### Which of the crystals of space group I-4m2 that contain oxygen reaches the wanted Young's modulus?

Which of 8 crystals of space group I-4m2 that contain oxygen has a Young's modulus of 227.2 GPa, within 3.0 GPa? We calculate the Young's modulus one candidate at a time with MACE-MPA-0 in MACE.

The table shows the mean nearest-neighbour distance of every candidate, taken from earlier calculations.

```
candidate  mean nearest-neighbour distance (Å)
ScTaSi2O8                               1.7180
LaNbSi2O8                               1.7607
LuScAs2O8                               1.8040
ScNbSi2O8                               1.7204
LaTaSi2O8                               1.7571
YNbSiGeO8                               1.7853
NbGaO4                                  1.9972
YTaSi2O8                                1.7364
```

Earlier results for crystals of space group I-4m2 that contain oxygen show that those with a larger mean nearest-neighbour distance mostly have a lower Young's modulus, and this guides the choice.

Our first calculation, for LaTaSi2O8, yields a Young's modulus of 183.3 GPa. Too low. We therefore turn to ScTaSi2O8, whose mean nearest-neighbour distance is smaller at 1.7180 Å, and obtain 248.0 GPa. By linear estimate from the last two results, the target lies near a mean nearest-neighbour distance of 1.7306 Å. The closest remaining candidate, YTaSi2O8 at 1.7364 Å, gives 224.8 GPa. This crystal is the one the search looks for, so it ends here.